A search over the strain along [11-20] under uniaxial stress for a desired band gap in AlN (wurtzite)

At which strain along [11-20] under uniaxial stress does the band gap of AlN (wurtzite) come to 3.911 eV, within a tolerance of 0.010 eV? Calculations with PBE, carried out in Elk 10.4.9, are used to answer this. Runs were possible at -1, 0, +1 and +2 % only, and the discussion below is confined to these settings.

At −1 %, the initial calculation yields a value of 4.127 eV.

An extreme setting was chosen for the first run, and the result exceeds the target. Consequently the search is confined to one side of the range. The next run, at 0 %, returns 4.056 eV.

A straight line through the last two results reaches the target at about +2.0 %. The nearest available setting is +2 %, which gives 3.911 eV.

This is sufficiently close to the target value of 3.911 eV, and the search ends here.